# Screening antimony-doped crystals that contain phosphorus for a given maximum gap near the Fermi level

Which of 8 antimony-doped crystals that contain phosphorus has a maximum gap near the Fermi level of 1.618 eV, within 0.070 eV? We answer this by calculating the maximum gap near the Fermi level of one candidate after another with HSE06 in the unnamed code. Earlier calculations provide the change in volume per atom of each candidate, listed as follows.

```
candidate    crystal structure                      defect  change in volume (%)
CaP                      P-62m  Sb-doped, cell of 72 atoms                 0.952
Mg2PN3                  Cmc2_1  Sb-doped, cell of 48 atoms                 2.722
Zn2PN3                  Cmc2_1  Sb-doped, cell of 36 atoms                 6.863
Sr2ZnBiP                P2_1/m  Sb-doped, cell of 30 atoms                −0.504
AlSiP3                    Pnma  Sb-doped, cell of 40 atoms                 1.556
Ca3Zn2Cu2P4              P-3m1  Sb-doped, cell of 33 atoms                 2.701
BP                    wurtzite  Sb-doped, cell of 72 atoms                 1.301
CuPN2                    I-42d  Sb-doped, cell of 40 atoms                 3.476
```

The choice of candidates follows a trend from earlier results for antimony-doped crystals that contain phosphorus: a larger change in volume per atom mostly comes with a larger maximum gap near the Fermi level.

We start with Sb-doped Sr2ZnBiP, which gives 0.899 eV. Being below the target, the result calls for a larger change in volume per atom. The next candidate, Sb-doped BP at 1.301 %, gives 1.629 eV. The search is thus complete after two runs, with this crystal as the result.